# Strain along [110] under uniaxial stress and the longitudinal speed of sound of GaAs (zinc blende)

This search looked for the strain along [110] under uniaxial stress that brought the longitudinal speed of sound of GaAs (zinc blende) to 4.960 km/s, within 0.006 km/s, using PBEsol calculations in Quantum ESPRESSO 7.5. Only -2.4, -1.2, 0, +1.2 and +2.4 % were available as settings for the runs.

At 0 %, the first result was 4.901 km/s. The result lay below the target, and a second point was needed to find the direction. At +2.4 % the value was 4.833 km/s. The straight line through the two latest points met the target at about −2.1 %. At −2.4 %, the nearest available setting, the result was 4.957 km/s. The run at −2.4 % gave 4.957 km/s, close enough to 4.960 km/s, so no further runs were made. The search took three runs.